For C (diamond), we want to find the pressure at which the change in volume per atom comes to -0.55 %, within 0.08 %. We answer this with calculations using SCC-DFTB in DFTB+. The settings available to us are limited to 3, 6, 9 and 12 GPa, so the search has to stay within these values.

The first run, at 6 GPa, gives -1.09 %. The result is lower than we want, but one run cannot tell us the direction to take. We therefore make a second run at 12 GPa, which gives -2.10 %. If we draw a straight line through the last two results, it meets the target at roughly 2.8 GPa. We take the closest available setting, 3 GPa, and get -0.55 %. This is within the tolerance, so we stop. In total the search needed three runs.